Below, 14 crystals that contain tantalum are examined one at a time until one has a density of states near the Fermi level within 0.030 states/eV per atom of 1.847 states/eV per atom. Each density of states near the Fermi level is calculated with r2SCAN in the unnamed code.

Earlier calculations give the volume per atom for every candidate, as shown in the following table.

| candidate | volume per atom (Å³) |
|---|---|
| Ta2NbWSi4 (Pmm2) | 15.702 |
| TaW2C3 (P-6m2) | 10.743 |
| Ta5CoMo4 (P4/mmm) | 16.159 |
| Ta2RuW (P4/mmm) | 16.263 |
| TaNb4N5 (I4/mmm) | 10.762 |
| Ta2Pt3Ir3B2 (P4mm) | 14.844 |
| TaAlNiIr (P4mm) | 13.809 |
| TaWGe (I4mm) | 16.149 |
| TaNb2N3 (P-6m2) | 10.832 |
| Ta2Mo (I4/mmm) | 17.101 |
| Hf2Ta3N5 (Amm2) | 11.196 |
| Ti2Ta3 (I4/mmm) | 17.599 |
| Ta2Si3Ge (Amm2) | 14.902 |
| TaW5Mo2 (I4/mmm) | 16.046 |

Earlier results for crystals that contain tantalum show that those with a larger volume per atom mostly have a higher density of states near the Fermi level. This guides the choice of the next candidate.

Starting with Ta2Pt3Ir3B2, we obtain 0.319 states/eV per atom. Too low. Moving to a larger volume per atom, the search takes Ti2Ta3, at 17.599 Å³, which returns 1.864 states/eV per atom. The search therefore ends with this crystal.